## Finding the pressure at which Co (hcp) reaches a target lattice parameter c

We determine at what pressure the lattice parameter c of Co (hcp) comes to 3.84 Å within a tolerance of 0.01 Å. The calculations are carried out with PET-OMat-S in UPET 0.3.1. Only the settings 0, 5, 10, 15 and 20 GPa are admissible in the runs, which means that the search proceeds over these values alone.

Starting at 0 GPa, we obtain 4.01 Å.

As the current result is too high and pressure usually shortens the lattice parameters, the search continues on the side this indicates, with 5 GPa. That run gives 3.90 Å.

From a straight line through the last two points, the target should lie at about 7.7 GPa. The closest setting that can be used is 10 GPa, which yields 3.88 Å.

A straight line through the last two runs reaches the target at about 20.0 GPa. The nearest available setting is 20 GPa, and there the calculation gives 3.84 Å.

The result therefore agrees with the target of 3.84 Å within the tolerance, and no further runs are needed.